This search addresses the biaxial strain in the (0001) plane at which Ta2NbO6 (P-3m1) attains a mean nearest-neighbour distance of 2.094 Å (tolerance 0.001 Å), using the unnamed code at the PBE level. Runs could be performed at -2.4, -1.2, 0, +1.2 and +2.4 % only.

The search is started at -2.4 %, where 2.111 Å is obtained. The value from the first run at an extreme setting was found to be too high, which left settings on one side only. -1.2 % was taken next and gave 2.105 Å. From a straight line through the two most recent results, the target is expected at about +1.0 %. At +1.2 %, the nearest available setting, 2.099 Å is obtained. Linear estimation based on the last two runs gives a setting of about +3.2 %. The run at +2.4 %, the closest available, results in 2.094 Å. With this value, the target of 2.094 Å is reached within the tolerance after four runs, and the search was stopped.